The target is a lattice parameter c of 32.30 Å for Al4GeC2 (R3m), within 0.10 Å, and the setting to find is the pressure. The runs used PET-OMat-S in UPET. Settings other than 0, 4, 8, 12 and 16 GPa cannot be run.

At 8 GPa, the first run gives 32.03 Å.

The value so far is too low. Since pressure usually shortens the lattice parameters, the next run was 4 GPa, which gave 32.71 Å.

No setting reaches the target of 32.30 Å within the tolerance. The target lies between the results for 4 GPa and 8 GPa, which are neighbouring settings, but neither result is close enough. The closest is 8 GPa, at 32.03 Å. A straight line between the two results reaches 32.30 Å at about 6.4 GPa.